Formation energy across crystals of space group I4_1md: a targeted search

This experiment searches 8 crystals of space group I4_1md for a formation energy of −2.912 eV/atom, with a tolerance of 0.090 eV/atom. The formation energy of each candidate is obtained separately with PBE in VASP.

For each candidate, the mean nearest-neighbour distance is already available from previous calculations, as follows.

| candidate | mean nearest-neighbour distance (Å) |
|---|---|
| HfSiO4 | 1.82 |
| HfGeO4 | 1.93 |
| NbCrO4 | 1.95 |
| HfVO4 | 1.95 |
| LaAlGe | 2.75 |
| TaN | 2.23 |
| HfSnO4 | 2.09 |
| MnMoB2 | 2.04 |

Earlier work on crystals of space group I4_1md shows that a larger mean nearest-neighbour distance is mostly found together with a higher formation energy, and this is used to direct the search.

Candidate 1: LaAlGe. Result: −0.721 eV/atom. The result exceeds the target. The next candidate therefore has a smaller mean nearest-neighbour distance: HfSnO4 (2.09 Å), which gives −2.567 eV/atom. Too high. Moving to a smaller mean nearest-neighbour distance, the search takes NbCrO4, whose mean nearest-neighbour distance is 1.95 Å, and obtains −2.400 eV/atom. NbCrO4 does not follow the working rule: its result lies further from the target. The mean nearest-neighbour distance cannot be the whole story, so the search proceeds. Since the value lies above the target, HfSiO4 is chosen for its smaller mean nearest-neighbour distance of 1.82 Å. Its result is −2.923 eV/atom. That identifies the crystal in question, and the search stops here.